The task is to find, among 9 crystals of space group Cm, one whose effective electron mass is 0.143 mₑ to within 0.020 mₑ. Each candidate is calculated in turn with SCAN in VASP 6.6.1. The table below lists the minimum direct gap for each candidate, taken from earlier calculations.

```
candidate   minimum direct gap (eV)
GaAl3N4                        4.09
Sc3Al2GaN6                     3.17
ScAl3N4                        4.43
Al3InN4                        2.74
YAl3In4N8                      1.31
AlInO3                         2.74
AlInSe3                        1.39
KPTeH2O3                       3.52
Al3BN4                         4.53
```

We can be guided by a trend seen before in crystals of space group Cm: those with a larger minimum direct gap mostly have a larger effective electron mass.

1. We start with Al3InN4. The calculation gives 0.255 mₑ.
2. This is too high, so we turn to a crystal with a smaller minimum direct gap: AlInSe3, with 1.39 eV. It gives 0.141 mₑ.

This is the crystal we were looking for, so the search ends after two runs.